## Which value of the biaxial strain in the (100) plane brings Ag2CO3 (P2_1/m) to the wanted mean nearest-neighbour distance

The question was what biaxial strain in the (100) plane brings the mean nearest-neighbour distance of Ag2CO3 (P2_1/m) to 1.595 Å, give or take 0.001 Å. I searched for the answer with PBEsol in VASP 6.6.1. Runs are possible only at 0, +1.5, +3 and +4.5 %.

I started at 0 % and got 1.589 Å.

The value so far was too low. Since stretching a crystal usually moves its atoms apart, I knew which side to go to, and the next run at +3 % gave 1.595 Å.

This meets the target of 1.595 Å within the tolerance, and I ended the search after two runs.